One candidate at a time, r2SCAN calculations in Quantum ESPRESSO give the minimum direct gap of 11 crystals that contain silicon, until one reaches 6.16 eV within 0.20 eV. Structural relaxation preceded these calculations and was done with PBE. The mean atomic mass of each candidate is already known:

```
candidate           mean atomic mass (u)
FeSi (P2_13)                        42.0
NaSi (I4_1/acd)                     25.5
SiC2 (P3m1)                         17.4
ZrHfTiSiO8 (I-4m2)                  39.5
Mg2SiO4 (I4/mmm)                    20.1
ZrHfSi2O8 (Cmm2)                    37.8
MgSiP2 (Pna2_1)                     28.6
MgSiN2 (Pna2_1)                     20.1
SiO2 (P4_12_12)                     20.0
MoSi2 (P6_222)                      50.7
TiSiO4 (Cmmm)                       23.3
```

For crystals that contain silicon, earlier results show that a higher mean atomic mass mostly goes with a smaller minimum direct gap, and the choice of candidates follows this. The search begins with MoSi2, at 0.66 eV. The value is below the target. A candidate with a lower mean atomic mass, SiO2 at 20.0 u, gives 6.06 eV. This lies within tolerance, so this crystal is the one sought.